Finding the share of Fe replaced by Co that brings TiFe (CsCl type) to a chosen maximum atomic spin moment

We look for the share of Fe replaced by Co that brings the maximum atomic spin moment of TiFe (CsCl type) to 0.76 μB, within 0.01 μB, using PBE calculations in the unnamed plane-wave code. Only the settings 25, 50, 75 and 100 % are available for calculation.

We start at 100 % and obtain 0.98 μB. No setting lies past the first one, and that first run gives a value that is too high. The search therefore turns to the remaining side and tries 50 %, which produces 0.87 μB. The direction is right, the distance not yet. At 25 %, the value is 0.76 μB. That meets the target of 0.76 μB within the tolerance, so no further runs are needed.

The table below lists every run described above, in the order we carried them out.

```
share replaced (%)  max. spin moment of an atom (μB)
100                                             0.98
50                                              0.87
25                                              0.76
```